## Matching a wanted effective electron mass with one of the crystals of space group Cm

Here the search runs over crystals, not settings: 8 crystals of space group Cm, each calculated in turn with PBEsol in CP2K 2026.2, until one has an effective electron mass of 0.165 mₑ within 0.030 mₑ.

We start from the band gap values of the candidates, which come from earlier calculations:

```
candidate   band gap (eV)
La3YO6                3.8
AlGa2BN4              2.7
AlGa4InN6             1.5
ScAlGa2O6             3.0
Lu2AlGaS5O            0.9
AlGaInAs3             0.5
AlGaIn2S5O            0.6
ZrHf2TiO8             2.9
```

In earlier results for crystals of space group Cm, the effective electron mass mostly rises with the band gap, so a larger band gap points to a larger effective electron mass. This guides our choice.

The calculation for La3YO6, the first candidate, gives 0.940 mₑ. The result is above the target, so we move to a smaller band gap. The crystal Lu2AlGaS5O, at 0.9 eV, gives 0.303 mₑ. That is too high, so the next crystal should have a smaller band gap: AlGaInAs3, with 0.5 eV. It gives 0.035 mₑ. A linear estimate from the last two results points to a band gap near 0.7 eV. The closest remaining candidate is AlGaIn2S5O, at 0.6 eV, which gives 0.184 mₑ. That meets the target: AlGaIn2S5O gives 0.184 mₑ. The search took four runs.